Calculations (PBEsol, the unnamed code) are used to find at which biaxial strain in the (0001) plane the volume per atom of GaIn6P7 (R3m) equals 24.364 Å³, to within 0.040 Å³. Only the settings -2.4, -1.6, -0.8 and 0 % are available for calculation.

Run 1, at 0 %: 24.639 Å³. Because stretching a crystal usually gives it more volume, and the value obtained so far is too high, the search was moved to -1.6 %. This run gave 24.088 Å³.

The linear estimate is about -0.80 %. Nearest setting: -0.8 %. Result: 24.362 Å³. This meets the target of 24.364 Å³ within the tolerance. No further runs were made.

All runs are collected below in the order performed.

```
strain (%)  volume per atom (Å³)
0                         24.639
-1.6                      24.088
-0.8                      24.362
```